# Screening films that contain copper by density of states near the Fermi level

Among 8 films that contain copper, we look for one with a density of states near the Fermi level of 0.87 states/eV per atom, within 0.02 states/eV per atom. We calculate candidates one by one with r2SCAN+D3(BJ) in the unnamed code. The table lists the mean nearest-neighbour distance of every candidate, taken from earlier calculations.

```
candidate           crystal structure                     film  mean nearest-neighbour distance (Å)
Sc2CdCu3Si3(10-10)                  –  11 Å, Cd at the surface                                2.526
TiAlCu2(110)                  Heusler                    4.2 Å                                2.526
Cu2PS4(101)                     I-42m                   13.8 Å                                2.100
LiSc2Cu3Si3(10-10)                  –  11 Å, Li at the surface                                2.505
ScCuSi(10-10)                       –  11 Å, Sc at the surface                                2.534
Sr2Cu3O5(100)                    Cmmm                    7.8 Å                                1.994
MgSc2Cu3Si3(10-10)                  –  11 Å, Mg at the surface                                2.529
BaCu2As2(100)                  I4/mmm                    6.3 Å                                2.545
```

Earlier results on films that contain copper point to a trend: where the mean nearest-neighbour distance is larger, the density of states near the Fermi level is mostly lower. This trend guides the choice.

We start with BaCu2As2(100), whose density of states near the Fermi level comes out at 0.58 states/eV per atom.

We need a higher value, so we choose Cu2PS4(101), with a smaller mean nearest-neighbour distance of 2.100 Å. Its result is 0.87 states/eV per atom.

This is the crystal we are looking for, so the search stops here.